## Biaxial strain in the (0001) plane as a means of setting the density of InN (wurtzite)

We seek the biaxial strain in the (0001) plane at which the density of InN (wurtzite) equals 6.71 g/cm³ to within 0.01 g/cm³. The calculations use SCAN as implemented in VASP 6.6.1. Runs are limited to 0, +0.75, +1.5 and +2.25 %, and no intermediate settings are available.

At 0 %, the starting point, the result is 6.89 g/cm³. So far the value is too high. It is known that stretching a crystal usually lowers its density. The search therefore moves to +1.5 %, which gives 6.77 g/cm³. Drawing a straight line through the two most recent points gives about +2.25 % for the target. The closest setting we can use is +2.25 %, and it yields 6.71 g/cm³. The deviation from the target is now within the tolerance. In all, three runs were made.